Which of 14 crystals of space group R3 that contain carbon has a density of 3.216 g/cm³, within 0.200 g/cm³? Calculations with PET-OMAD-S in UPET are run for one candidate at a time. The table below lists the candidates together with their mean atomic mass, which is already known.

| candidate | mean atomic mass (u) |
|---|---|
| Si7C | 26 |
| TiSi5C6 | 22 |
| SrHfC3N6 | 35 |
| Fe3RuC4 | 40 |
| Si5GeSnC5 | 33 |
| TaSi5C6 | 33 |
| Ru4Si3C | 63 |
| Si13C | 27 |
| ZrSi5C6 | 25 |
| Zr6CN3 | 60 |
| Si3C | 24 |
| Si6GeC | 32 |
| Zr6PC2N | 62 |
| HfSi5C6 | 33 |

For crystals of space group R3 that contain carbon, those with a higher mean atomic mass have mostly shown a higher density in earlier results. The choice of the next candidate follows this pattern.

First, Si7C is examined. Its density is 2.799 g/cm³. Too low a value calls for a higher mean atomic mass. The candidate Si6GeC, with 32 u, is calculated next and gives 3.374 g/cm³. It meets the target of 3.216 g/cm³ within the tolerance. The search ends after two runs.